Calculations at the PBEsol level with VASP were used to find the biaxial strain in the (001) plane for which the volume per atom of CsCaI2Br (Pmmm) equals 39.76 Å³ to within 0.10 Å³. The search is limited to the values -2, -1, 0, +1 and +2 %, at which calculations can be performed.

At 0 %, a value of 40.89 Å³ was obtained. The value obtained so far was too high. Since stretching a crystal usually gives it more volume, the search moved to -1 %, which gave 40.33 Å³. From a straight line through the two most recent points, the target is expected at about -2.0 %. The run at -2 %, the nearest available setting, yielded 39.78 Å³. This result agrees with the target within the tolerance, so that no further runs were required.